### Matching a desired transverse speed of sound within a set of crystals with the cubic perovskite structure

Which of 12 crystals with the cubic perovskite structure has a transverse speed of sound of 3.9 km/s, within 0.1 km/s? We answer this by calculating candidates one by one with MACE-MPA-0 in MACE. Earlier calculations provide the mean nearest-neighbour distance of each candidate, and we list these values here.

\begin{tabular}{lr}
\hline
candidate & mean nearest-neighbour distance (Å) \\
\hline
RbMnF3 & 2.3447 \\
CaTaO3 & 2.1767 \\
MgTiO3 & 2.0830 \\
SrHfS3 & 2.6883 \\
CsPbCl3 & 3.1141 \\
HfPbO3 & 2.2512 \\
CsCdCl3 & 2.8935 \\
BaSnO3 & 2.2654 \\
RbAsO3 & 2.1264 \\
LaAlO3 & 2.0653 \\
GeSiO3 & 1.9623 \\
ScPbO3 & 2.2395 \\
\hline
\end{tabular}

For crystals with the cubic perovskite structure, a larger mean nearest-neighbour distance mostly goes with a lower transverse speed of sound, as earlier results show. We use this to choose among the candidates.

For CsPbCl3, the first candidate, the result is 1.6 km/s. Being below the target, this points to a smaller mean nearest-neighbour distance, so we try BaSnO3 at 2.2654 Å. It yields 3.5 km/s. From a linear estimate based on the last two candidates, a mean nearest-neighbour distance of about 2.0867 Å should meet the target. The nearest remaining crystal is MgTiO3, with 2.0830 Å, and its result is 4.6 km/s. Joining the two most recent results by a straight line, the target should lie at a mean nearest-neighbour distance of roughly 2.1991 Å. We therefore try CaTaO3 (2.1767 Å) and obtain 2.9 km/s. Following a straight line through the previous two results leads to a mean nearest-neighbour distance of about 2.1216 Å, so the next candidate is RbAsO3, at 2.1264 Å. It gives 3.9 km/s. RbAsO3 meets the target with 3.9 km/s, after five runs in total.